A crystal with a maximum zone-centre phonon frequency without LO shift of 460.74 cm⁻¹ (tolerance 8.00 cm⁻¹) is sought among 10 crystals that contain selenium. Each candidate is calculated in turn, using PET-OMAD-S in UPET 0.3.1. The mean atomic mass, already known, is listed for each candidate:

```
candidate,structure,mean atomic mass (u)
Mg5TeSe4,I-4m2,56.5
SbAs3Te5Se,Cm,106.3
NiSe,wurtzite,68.8
Ge2Sn2SeS,P4mm,82.3
Sb2Se,I4_1/amd,107.5
Na2LiCuSe2,P-6m2,45.7
Y3CuTeSeS3,P-6,70.3
Mg2Pb2Te3Se,Fmm2,115.6
Mg7Te6Se,R-3m,72.5
LiInSe2,I4/mcm,69.9
```

Among crystals that contain selenium, earlier results indicate that a higher mean atomic mass mostly goes with a lower maximum zone-centre phonon frequency without LO shift. The choice of candidates was guided by this.

1. For Mg7Te6Se, taken first, the maximum zone-centre phonon frequency without LO shift is found to be 273.50 cm⁻¹.
2. Since the result is too low, Na2LiCuSe2 follows, its mean atomic mass being lower at 45.7 u. It gives 460.05 cm⁻¹.

This result meets the target of 460.74 cm⁻¹, so the crystal sought has been found, after two runs.